This search looks among 8 crystals of space group I-4m2 for one whose effective electron mass equals 0.7 mₑ, within 0.1 mₑ. Candidates are calculated one after the other with LDA in VASP. For each candidate, the band gap is already known from previous calculations and is listed below.

| candidate | band gap (eV) |
|---|---|
| Zn4CdTe5 | 1.1 |
| Al2InSb2As | 0.4 |
| Zn4CdSe5 | 1.0 |
| MgCd4SeS4 | 1.1 |
| Zn4CdS5 | 1.7 |
| BaTiV2O8 | 1.4 |
| Th2SiGeO8 | 4.4 |
| YNbSiGeS8 | 0.6 |

For crystals of space group I-4m2, earlier results indicate that the effective electron mass is mostly larger where the band gap is larger. The search uses this to decide which candidate to try.

The first calculation is for MgCd4SeS4. Its effective electron mass comes out as 0.1 mₑ. Because the value is too low, the search turns to Th2SiGeO8, which has a larger band gap (4.4 eV). The calculation gives 0.7 mₑ. The search is complete after two runs, because this crystal matches the target within the tolerance.